**A crystal with the wanted effective hole mass among crystals that contain selenium**

Goal: find which of 8 crystals that contain selenium has an effective hole mass of 0.50 mₑ, within 0.01 mₑ. Candidates are calculated one at a time with GLLB-SC in GPAW 26.7.0. Structures come from an earlier relaxation with LDA. Known minimum direct gap of the candidates, from earlier calculations:

```
candidate           minimum direct gap (eV)
ZnPbTeSe (P3m1)                       1.647
MgPbTeSe (P3m1)                       2.214
Zn6TeSe5 (R3)                         2.315
Be3CdSe3S (R3m)                       4.245
ZnCd3Te2Se2 (Cmm2)                    1.377
MgPbSe2 (P3m1)                        2.502
HgPbTeSe (P3m1)                       0.707
CdPbTeSe (P3m1)                       1.747
```

For crystals that contain selenium, earlier results link a larger minimum direct gap mostly to a larger effective hole mass. The next candidate is chosen accordingly.

Run 1, MgPbSe2: 0.57 mₑ. Above target. The next candidate, CdPbTeSe, has a smaller minimum direct gap of 1.747 eV and gives 0.41 mₑ. The last two results, joined by a straight line, point to a minimum direct gap near 2.172 eV. Among those left, MgPbTeSe at 2.214 eV is closest, and it gives 0.50 mₑ. The target of 0.50 mₑ is met, and the search ends with this crystal.